The search covers 9 films with (001) faces that contain tellurium and seeks a surface energy of 0.16 J/m², within 0.02 J/m². The surface energy of each candidate is calculated separately with PBE in VASP.

The table below lists the mean nearest-neighbour distance of every candidate, taken from earlier calculations.

\begin{tabular}{lrrr}
\hline
candidate & crystal structure & film & mean nearest-neighbour distance (Å) \\
\hline
ReTeS(001) & F-43m & 15.2 Å & 2.49 \\
PdSbTe(001) & P2\_13 & 10.0 Å & 2.68 \\
IrTe2(001) & C2/m & 9.0 Å & 2.60 \\
PbTe(001) & rock salt & 19.7 Å & 3.13 \\
TeO2(001) & P2\_12\_12\_1 & 17.6 Å & 1.89 \\
Te(001) & Pm-3m & 9.6 Å & 3.05 \\
MnTe2(001) & Pa-3 & 6.4 Å & 2.71 \\
Ag2Te(001) & P2\_1/c & 15.5 Å & 2.83 \\
Ru2Sb2TeS(001) & P2\_1 & 6.0 Å & 2.43 \\
\hline
\end{tabular}

Among films with (001) faces that contain tellurium, a larger mean nearest-neighbour distance mostly goes with a smaller value of surface energy, according to earlier results. The search makes use of this.

1. For Ag2Te(001), the first candidate, the calculation gives 0.31 J/m².
2. Too high a value calls for a larger mean nearest-neighbour distance, so Te(001) (3.05 Å) follows. It gives 0.14 J/m².

This is the crystal that was looked for, and the search ends.